**Selection of a crystal with a target maximum zone-centre phonon frequency without LO shift from crystals of space group F-43m**

The question is which of 14 crystals of space group F-43m has a maximum zone-centre phonon frequency without LO shift of 586.7 cm⁻¹, within 30.0 cm⁻¹. Candidates were calculated one after another with PBEsol using VASP. The candidates are listed below together with their volume per atom, as determined in earlier calculations.

```
candidate	volume per atom (Å³)
MgAl4PbO8	10.7
MnNiAuGe	14.1
Cu2AgSn	15.5
CuAgPdGe	14.5
Cu2AuBi	17.5
Li2AgSn	17.0
BaSrMgTeO6	12.9
ReTeS	21.0
BaSrZrPbO6	14.9
MgZrInIr	17.6
Cd2AgSn	21.5
Li2CuSn	15.0
MgAl4HgO8	10.2
Na2InPb	26.8
```

Among crystals of space group F-43m, a larger volume per atom has been found in earlier results to go mostly with a lower maximum zone-centre phonon frequency without LO shift, and the choice of candidates was guided accordingly.

The search was begun with MnNiAuGe, for which 191.7 cm⁻¹ was obtained. This result is too low, so a candidate with a smaller volume per atom was taken next: MgAl4HgO8, with a volume per atom of 10.2 Å³. It gave 811.2 cm⁻¹. Drawing a straight line through the last two results gives a volume per atom of about 11.6 Å³. Calculation of MgAl4PbO8, the nearest remaining candidate at 10.7 Å³, yielded 802.3 cm⁻¹. Too high a result led to the choice of a crystal with a larger volume per atom, namely BaSrMgTeO6 (12.9 Å³), which yielded 746.9 cm⁻¹. The search was concluded without a match. On the basis of the results obtained and the rule by which the search was guided, the sought crystal would be expected to have a volume per atom between 12.9 Å³ and 14.1 Å³, but none of the remaining untried candidates falls in that range. The closest value found was that of BaSrMgTeO6, at 746.9 cm⁻¹.